Which of 11 crystals of two elements has a band gap of 4.4 eV, within 0.3 eV? Candidates were calculated one after another with r2SCAN in the unnamed plane-wave code.

For each candidate, the table below lists the shortest interatomic distance from earlier calculations.

```
candidate    structure  shortest distance (Å)
ZnTe       zinc blende                   2.65
YSi          rock salt                   2.92
RuSi             P2_13                   2.38
La2O3            P-3m1                   2.37
MgSe         rock salt                   2.74
HfO2            P2_1/c                   2.04
YbSi2         fluorite                   2.79
CaO        zinc blende                   2.26
MgF2            rutile                   1.98
LiF        zinc blende                   1.86
PtGe              Pnma                   2.48
```

Guided by earlier results for crystals of two elements, candidates were chosen on the basis that a larger shortest interatomic distance mostly goes with a smaller band gap among them. The first candidate, YSi, gives a band gap of 0.0 eV. The result falls short of the target. Moving to a smaller shortest interatomic distance, we calculated PtGe (2.48 Å) and obtained 0.0 eV. With the value below the target, we turned to MgF2, whose shortest interatomic distance is smaller at 1.98 Å, giving 8.1 eV. Assuming a linear relation between the last two points, the target corresponds to a shortest interatomic distance of roughly 2.21 Å. Among the candidates left, CaO is closest at 2.26 Å, and it yields 3.8 eV. Next, HfO2 was chosen for its smaller shortest interatomic distance of 2.04 Å, since the previous value was too low. It yields 4.6 eV. Accordingly, this is the crystal being sought, found after five runs.